## Searching films that contain germanium for a wanted work function

The search covers 13 films that contain germanium. Target: a work function of 4.45 eV, within 0.02 eV. Each run is one PBEsol calculation in Quantum ESPRESSO 7.5 for one candidate. We already know the mean nearest-neighbour distance of every candidate from earlier calculations. Here they are.

```
candidate          crystal structure                     film  mean nearest-neighbour distance (Å)
RuGe2(111)                         –  14 Å, Ge at the surface                                2.488
HfTiGe2(010)                    Amm2                    3.8 Å                                2.657
La5Al3In2Ge5(110)                  –   8 Å, In at the surface                                2.701
MgMnGe(100)                   P4/nmm                    3.8 Å                                2.502
TaGe2(0001)                   P6_222                    9.0 Å                                2.602
PdPtSiGe(010)                 Pmc2_1                   18.3 Å                                2.444
MnGe(001)                      P2_13                    7.0 Å                                2.413
Si5GeC2(11-20)                   R3m                    8.2 Å                                2.071
TiSiGe(100)                     Fdd2                    4.9 Å                                2.349
Pd2SiGe(100)                  Pmn2_1                    7.0 Å                                2.408
HfTiSi2Ge2(110)                 F222                    6.5 Å                                2.484
Ni2Ge(11-20)                P6_3/mmc                    7.9 Å                                2.349
TiPdGe(10-10)                  P-62m                    3.8 Å                                2.540
```

We use a trend from earlier results. In films that contain germanium, the work function is mostly smaller when the mean nearest-neighbour distance is larger.

For La5Al3In2Ge5(110), the first candidate, the work function is 3.70 eV. This is too low. So the next crystal should have a smaller mean nearest-neighbour distance. We take TiSiGe(100), with mean nearest-neighbour distance 2.349 Å. It gives 4.73 eV. From a straight line through the two most recent points, a mean nearest-neighbour distance of about 2.445 Å is expected to meet the target. Among those left, PdPtSiGe(010) (2.444 Å) is nearest, and its result is 4.35 eV. A straight line through the last two results puts the target at a mean nearest-neighbour distance of about 2.419 Å. Of the remaining candidates, MnGe(001) comes nearest (2.413 Å). It gives 4.44 eV. This is the crystal we wanted. It took four runs.